The task is to find the biaxial strain in the (001) plane at which MgH2 (Pbcn) has a minimum direct gap of 4.32 eV, within 0.01 eV, using TPSS calculations in Quantum ESPRESSO. Structural relaxation was done beforehand, with PBE. The calculations can only be run at a fixed set of settings: -2, -1, 0, +1 and +2 %.

A first calculation is made at 0 %. It returns 4.24 eV. With the value too low and no direction yet known, the next calculation goes to -1 %. It returns 4.28 eV. By a linear estimate from the last two runs, the target lies near -2.0 %. The run at -2 %, the nearest setting available, gives 4.32 eV. That meets the target within the tolerance, so no further runs are needed.

Here are all of those runs side by side, in the order in which they were carried out.

```
strain (%),minimum direct gap (eV)
0,4.24
-1,4.28
-2,4.32
```